### Al2CoNi (P2_1): finding the thickness of a film with (001) faces that gives the wanted work function

I wanted the thickness of a film with (001) faces at which Al2CoNi (P2_1) has a work function of 4.52 eV, to within 0.01 eV. To find it, I ran PBEsol in the unnamed code. Runs are possible at 4.6, 9.1, 13.7 and 18.3 Å and at no other settings.

First run: 18.3 Å, result 4.54 eV.

The next run uses 9.1 Å and gives 4.48 eV. I chose it because the first run, made at the extreme setting, gave a result that was too high, so only settings on one side were left.

Between 9.1 Å and 18.3 Å lies the target, so 13.7 Å is next: 4.52 eV.

This lies within the tolerance, which ends the search after three runs.